Which of 9 crystals that contain silicon has a band gap of 7.88 eV, within 0.20 eV? The band gap is calculated with HSE06 in VASP, one candidate at a time. All calculations start from structures relaxed with LDA. Each candidate's mean atomic mass is known beforehand and is given here.

```
candidate    structure  mean atomic mass (u)
Ca4SiBr4         P-43m                  56.4
HfSi3O8           C2/m                  32.6
ZnSiN2          Pna2_1                  30.4
AgAuHgSiTe4        I-4                 130.5
SiPbO4          Pmn2_1                  49.9
SiGe              Imm2                  50.4
Ag2HgSiTe4       I-42m                 119.4
HfSi2O6           C222                  36.7
SiO2            P3_221                  20.0
```

The choice is guided by earlier results for crystals that contain silicon, in which a higher mean atomic mass mostly coincides with a smaller band gap.

For the first candidate, ZnSiN2, the band gap comes out as 5.16 eV. Being below the target, this calls for a lower mean atomic mass. SiO2, at 20.0 u, gives 8.02 eV. This result lies within the tolerance, so this crystal is the one looked for.